The task is to pick, from 9 crystals of two elements, the one whose density is 4.45 g/cm³ within 0.20 g/cm³. We work through the candidates one by one, using PBEsol+D3(BJ) in GPAW.

The table below gives the mean atomic mass of each candidate, which we know beforehand.

| candidate | structure | mean atomic mass (u) |
|---|---|---|
| SnSe | rock salt | 98.8 |
| TiSe | NiAs type | 63.4 |
| Al3Cu | Cu3Au type | 36.1 |
| Al2Cu | antifluorite | 39.2 |
| CdSe | wurtzite | 95.7 |
| MgB2 | P6/mmm | 15.3 |
| ZnS | wurtzite | 48.7 |
| HfN | rock salt | 96.2 |
| Fe2Ge | P6/mmm | 61.4 |

Earlier results tell us something helpful about crystals of two elements: those with a higher mean atomic mass mostly have a higher density. We let this guide the search.

Starting with HfN, we get a density of 14.27 g/cm³. We are above the target, so we go to MgB2, whose mean atomic mass of 15.3 u is lower. This gives 2.75 g/cm³. A linear estimate from the last two results suggests a mean atomic mass of about 27.2 u. Among the crystals still left, Al3Cu is nearest, at 36.1 u. Its result is 4.22 g/cm³. If the mean atomic mass and the result were linked by a straight line, the target would sit at about 39.4 u. We choose Al2Cu, whose mean atomic mass of 39.2 u is closest, and get 4.28 g/cm³. This lies within the tolerance, so the search ends with this crystal.